### Matching a target effective electron mass within a set of crystals that contain thallium

We search 9 crystals that contain thallium for one with an effective electron mass of 0.12 mₑ within 0.02 mₑ, calculating effective electron mass with r2SCAN+rVV10 in the unnamed plane-wave code for one candidate at a time. Previously calculated band gaps for all candidates are as follows.

| candidate | band gap (eV) |
|---|---|
| Cs3TlSn2Cl12 (P-4m2) | 3.00 |
| Y2TlCuS4 (Cmcm) | 1.03 |
| CsTlSnCl6 (F-43m) | 2.95 |
| HfTl4SnF12 (P-3m1) | 4.83 |
| CsTl3Sn2Cl12 (P-4m2) | 2.88 |
| GaTlSeS (P-6m2) | 0.70 |
| TlF (rock salt) | 2.21 |
| Tl2O (R-3m) | 0.79 |
| Tl2SnCl6 (Fm-3m) | 2.81 |

For crystals that contain thallium, a larger effective electron mass is mostly found together with a larger band gap, according to earlier results. Candidates are chosen accordingly.

1. The search starts with Cs3TlSn2Cl12: 0.51 mₑ.
2. The next candidate, GaTlSeS, has a smaller band gap of 0.70 eV, chosen because the last result was too high. Its result is 0.11 mₑ.

This crystal meets the criterion. The search ends after two runs.